# Screening films that contain magnesium for a prescribed ionisation energy

Among 10 films that contain magnesium, we seek one with an ionisation energy of 4.705 eV within 0.080 eV. The ionisation energy is calculated for one candidate at a time with PBE in Quantum ESPRESSO.

Earlier calculations provide the band gap for every candidate, as summarised in the following table.

| candidate | crystal structure | film | band gap (eV) |
|---|---|---|---|
| BaMg2P2(11-20) | P-3m1 | 6.6 Å | 0.82 |
| Mg3Zn2O5(0001) | – | 11 Å, Zn at the surface | 2.03 |
| MgAl2N2(11-20) | R-3m | 9.1 Å | 0.83 |
| MgZn2CdS4(11-20) | P3m1 | 6.0 Å | 2.49 |
| MgHfN2(110) | I-42d | 6.9 Å | 1.11 |
| CaMg2Sn2S5(100) | I4/mmm | 8.0 Å | 1.44 |
| MgTe(110) | zinc blende | 6.9 Å | 2.30 |
| MgSnS2(110) | P4/mmm | 5.6 Å | 0.93 |
| MgTiCu2O4(010) | C2/m | 6.1 Å | 1.53 |
| MgSiN2(110) | I-42d | 9.8 Å | 2.57 |

For films that contain magnesium, prior data suggest that the band gap and the ionisation energy rise together: a larger band gap mostly coincides with a higher ionisation energy. This relation is used to guide the search. The first candidate is BaMg2P2(11-20), with a calculated ionisation energy of 3.798 eV. This result is too low, so a crystal with a larger band gap is chosen next: MgTiCu2O4(010), with a band gap of 1.53 eV. It gives 4.780 eV. This crystal is therefore the one sought, and the search ends after two runs.